Finding a crystal with a given formation energy among crystals of space group P4/mmm

Among 12 crystals of space group P4/mmm, we look for one with a formation energy of -0.44 eV/atom, within 0.10 eV/atom. The formation energy is calculated for one candidate at a time with r2SCAN in VASP.

Earlier calculations already provide the mean nearest-neighbour distance of each candidate, as listed below.

\begin{tabular}{lr}
\hline
candidate & mean nearest-neighbour distance (Å) \\
\hline
NaBi & 3.4083 \\
LiInO & 2.1534 \\
MgZn3Sb2S & 2.6645 \\
Li6BiAs & 2.7523 \\
CsPbBrCl2 & 3.0994 \\
ZrTiN2 & 2.2142 \\
Ni3IrSi8 & 2.3434 \\
MnNi6Sn & 2.5221 \\
BiSb & 3.1737 \\
CsKNb2O6 & 2.1949 \\
CuPbSe2 & 2.7910 \\
Sc2TiAlO6 & 1.9927 \\
\hline
\end{tabular}

In earlier results for crystals of space group P4/mmm, the mean nearest-neighbour distance and the formation energy have mostly risen together, so that a larger mean nearest-neighbour distance meant a higher formation energy. The search follows this trend.

We start with MgZn3Sb2S. Its formation energy is -0.01 eV/atom.

To bring the value down toward the target, we take MnNi6Sn, with a smaller mean nearest-neighbour distance of 2.5221 Å. Its result is -0.16 eV/atom.

A straight line through the last two results puts the target at a mean nearest-neighbour distance of about 2.2563 Å. Of the candidates left, ZrTiN2 comes nearest (2.2142 Å), and it gives -1.91 eV/atom.

A linear estimate from the two latest results suggests a mean nearest-neighbour distance of roughly 2.4728 Å. Among those not yet tried, Ni3IrSi8 is nearest, with 2.3434 Å. Its result is -0.41 eV/atom.

That result lies within the tolerance, which makes this crystal the one being sought. The search ends after four runs.